Calculations with PBEsol in GPAW serve to determine the biaxial strain in the (001) plane at which InHO2 (Pmn2_1) reaches a band gap of 1.79 eV, within 0.01 eV. The crystal structures had been relaxed with PBE before these calculations. The accessible settings are limited to -3.6, -2.4, -1.2 and 0 %, and no intermediate values can be run.

The search starts at -3.6 %, which gives 1.83 eV. With the first run at the end of the available range and its result too high, all remaining candidates lie on one side. -2.4 % is tried next and gives 1.81 eV. Using a straight line through the last two runs, the estimate is about -1.2 %. The nearest setting, -1.2 %, yields 1.79 eV. The search is complete, since this value is within the tolerance.